For Rb2HgF4 (I4/mmm), the question is which biaxial strain in the (001) plane gives a band gap of 2.15 eV, to within 0.01 eV. It is answered with PW91 calculations in SIESTA 5.4.2. Calculations are restricted to -2.25, -1.5, -0.75 and 0 %, with no values in between.

The search starts at 0 %, which gives 2.24 eV. Too high at the first, end-of-range setting. That leaves settings on one side only. The next, -1.5 %, gives 2.08 eV. The straight line through the two most recent runs meets the target at about -0.84 %. At -0.75 %, the nearest setting, the result is 2.16 eV. That is close enough to 2.15 eV, and the search finishes here.